Finding the biaxial strain in the (110) plane that sets the in-plane stress of Ag (fcc)

At which biaxial strain in the (110) plane does the in-plane stress of Ag (fcc) reach -2.6 GPa, within 0.2 GPa? Calculations with r2SCAN in the unnamed code answer this. The choice of setting is limited to -1.5, -0.75, +0.75 and +1.5 %.

The first run is at -0.75 %. It gives -1.2 GPa.

The value so far is too high. We know that more stretching needs more tensile stress. So the next setting is -1.5 %. It gives -2.5 GPa.

This meets the target -2.6 GPa. No further runs are needed.